We are looking for a crystal among 12 crystals that contain bromine whose volume per atom is 31.68 Å³ to within 0.70 Å³. The volume per atom is calculated for one candidate after another, using revTPSS in VASP 6.6.1.

We do not need to calculate the mean atomic mass, because it is already known for all candidates, and the table lists it.

```
candidate                   mean atomic mass (u)
Cs2AgAsBr6 (Fm-3m)                         92.80
Ti2PBr (P-6m2)                             51.65
Ca2PBr (P-6m2)                             47.76
Rb3SbBr6 (Fm-3m)                           85.76
Rb2Li2Br2O (I4/mmm)                        51.52
CsPbBr3 (cubic perovskite)                115.96
Cs2Tl2Br3Cl3 (Fmm2)                       102.06
K3SbBr6 (Fm-3m)                            71.85
BaSrBrN (R3m)                              79.72
Cs2AgBiBr6 (Fm-3m)                        106.21
CsAuBr3 (I4/mmm)                          113.92
CaBr2 (fluorite)                           66.63
```

A useful guide here comes from earlier results for crystals that contain bromine. In these, a higher mean atomic mass is mostly found together with a larger volume per atom, and we chose candidates accordingly.

First we calculate Cs2AgAsBr6, which gives 32.93 Å³. The result is above the target. Following the rule of thumb, we turn to a lower mean atomic mass and try Rb3SbBr6 (85.76 u), which gives 44.29 Å³. With Rb3SbBr6, the value went the wrong way, contrary to what the rule of thumb suggests. Evidently the mean atomic mass alone does not decide the outcome. We carry on. Since we are above the target, we look for a lower mean atomic mass. For Ca2PBr it is 47.76 u, and the result is 31.79 Å³. This is the crystal we were looking for, so the search ends here after three runs.